Among 11 crystals that contain phosphorus, one with a volume per atom of 25.6 Å³, within 0.5 Å³, is sought. Calculations use MS1 in VASP, one candidate per run. The candidates, with their known mean atomic mass:

```
candidate        structure  mean atomic mass (u)
LiMgP         half-Heusler                  20.7
MoP2                Cmc2_1                  52.6
CdSnP2               I-42d                  73.3
CdSiP2               I-42d                  50.6
Cd2SnPbP4              I-4                  84.3
MoP2                  C2/m                  52.6
Ta2V2Si4As3P          I4mm                  69.3
Ga3As2P              I-4m2                  65.0
MoP              NiAs type                  63.5
Cd2SiGeP4              I-4                  56.2
In6SbAs3P2            P3m1                  91.4
```

Among crystals that contain phosphorus, a higher mean atomic mass has mostly gone with a larger volume per atom in earlier results. The search uses this to choose candidates.

1. Starting with In6SbAs3P2, the calculated volume per atom is 28.9 Å³.
2. To bring the value down, Cd2SnPbP4 (mean atomic mass 84.3 u, so lower) is tried: 26.5 Å³.
3. From a straight line through the last two points, the target lies at a mean atomic mass of roughly 81.6 u. CdSnP2, with 73.3 u, comes closest and gives 25.8 Å³.

This is close enough to 25.6 Å³. The crystal sought has been found after three runs.